# Which crystal to pick among crystals that contain tellurium for a target maximum zone-centre phonon frequency without LO shift

We looked for a crystal among 10 crystals that contain tellurium whose maximum zone-centre phonon frequency without LO shift is 164.0 cm⁻¹, within 7.0 cm⁻¹, calculating one candidate at a time using PBE+D3(BJ) in CP2K 2026.2. For reference, here is the mean nearest-neighbour distance of every candidate, taken from previous calculations.

| candidate | mean nearest-neighbour distance (Å) |
|---|---|
| Sb2TeS2 (I4/mmm) | 2.8575 |
| Sb2Te3 (R-3m) | 3.0524 |
| GaInTe2 (P-6m2) | 2.6988 |
| InTe (rock salt) | 3.1030 |
| HgTe (zinc blende) | 2.8487 |
| Zn3TeSe2 (P-3m1) | 2.6833 |
| Hg2TeSe (P3m1) | 2.7283 |
| GaInTe2 (P6_3mc) | 2.7026 |
| Ga2TeS2 (I4/mmm) | 2.6713 |
| Ga2TeS (P-6m2) | 2.4792 |

Among crystals that contain tellurium, a larger mean nearest-neighbour distance has mostly gone with a lower maximum zone-centre phonon frequency without LO shift in earlier results, and the search uses this.

The search begins with Ga2TeS2, which gives 279.5 cm⁻¹.

That is too high, so a crystal with a larger mean nearest-neighbour distance comes next: HgTe, with a mean nearest-neighbour distance of 2.8487 Å. It gives 111.3 cm⁻¹.

Since the value is too low, the next candidate should have a smaller mean nearest-neighbour distance. That is Hg2TeSe, at 2.7283 Å, and it yields 161.0 cm⁻¹.

This crystal is the one we were looking for, so the search stops here.